## Dependence of the density of TaWMo (Fmm2) on biaxial strain in the (001) plane

Question: at which biaxial strain in the (001) plane does the density of TaWMo (Fmm2) reach 14.860 g/cm³, within 0.040 g/cm³? The answer is obtained from MACE-MPA-0 calculations in MACE. Calculations are available only at -3, -1.5, 0, +1.5 and +3 %.

The search begins at 0 % with a result of 15.319 g/cm³.

It is known that stretching a crystal usually lowers its density. As the value so far is too high, the search continued with +3 %. The result was 14.877 g/cm³. This is within the tolerance of the target, and the search ends.